# Setting the minimum direct gap of AlN (wurtzite) by adjusting the biaxial strain in the (0001) plane

Which biaxial strain in the (0001) plane brings the minimum direct gap of AlN (wurtzite) to 3.74 eV, within 0.03 eV? PBEsol calculations in Quantum ESPRESSO 7.5 give the answer. All crystal structures had been relaxed with another method, r2SCAN, before these runs. Calculations can be done at 0, +1, +2 and +3 % and at no other settings.

The search starts at +1 %, which gives 3.94 eV. That is too high, and one run does not show which way to go, so a second run follows at 0 %: 4.14 eV.

The linear estimate from the last two runs is about +2.0 %, so the next run is at +2 %, the nearest setting: 3.74 eV. This is within tolerance of the target, so the search ends.